At what biaxial strain in the (10-10) plane does YB2 (P6/mmm) have a density of 5.27 g/cm³, to within 0.01 g/cm³? I find out with calculations in Quantum ESPRESSO, using WC. For this question I am restricted to runs at -1.5, -0.75, 0, +0.75 and +1.5 %.

I start at -0.75 % and obtain 5.21 g/cm³. I next try -1.5 %, because the current value is too low and stretching a crystal usually lowers its density. The run gives 5.28 g/cm³. With this value inside the tolerance, the search is complete after two runs. By interpolating between the runs I estimate that exactly 5.27 g/cm³ is reached at about -1.393 %.